Locating the shear strain between [001] and [100] at which AlGa2P3 (Imm2) attains a given mean nearest-neighbour distance

The task is to find the shear strain between [001] and [100] that brings the mean nearest-neighbour distance of AlGa2P3 (Imm2) to 2.3216 Å within 0.0010 Å. To this end, calculations were performed with LDA in SIESTA. Runs are possible at 0, +2.25, +4.5 and +6.75 % and at no other settings.

The initial run was made at 0 % and produced 2.3485 Å.

The first run used the setting at one end of the range, and its value came out too high. That leaves only the settings on one side, so +4.5 % is tried next. It gives 2.3310 Å.

A straight line through the last two runs reaches the target at about +6.9 %. The nearest available setting is +6.75 %, which gave 2.3221 Å.

The tolerance is met, and the search is accordingly closed.

The following table records each of these runs in the sequence in which it was performed.

| strain (%) | mean nearest-neighbour distance (Å) |
|---|---|
| 0 | 2.3485 |
| 4.5 | 2.3310 |
| 6.75 | 2.3221 |